This search covered 8 crystals that contain lead and sought an elastic constant C11 of 194.4 GPa, within 7.0 GPa. Each candidate was calculated individually with PBEsol using VASP. Values of the formation energy from earlier calculations were available for all candidates and are given below.

| candidate | formation energy (eV/atom) |
|---|---|
| Ti2SnPbO6 (P4mm) | -2.4054 |
| CaLi2PbO4 (I-42m) | -1.8794 |
| SrPbO2 (P4/mmm) | -1.9538 |
| Pb3Te2S (P-3m1) | -0.4167 |
| PbCl2 (fluorite) | -1.1820 |
| Ba2HfPbO6 (P4/mmm) | -2.6350 |
| ZrHfPb2O6 (R3m) | -2.6172 |
| Pd3Pb (Cu3Au type) | -0.2994 |

For crystals that contain lead, earlier results indicated that the elastic constant C11 was mostly lower when the formation energy was higher. The choice of candidates followed this trend. The search started with Pb3Te2S and obtained 85.4 GPa. To raise the result, we selected CaLi2PbO4, whose formation energy of -1.8794 eV/atom was lower, and obtained 196.9 GPa. This value fell within the tolerance, so the crystal was accepted and the search was concluded.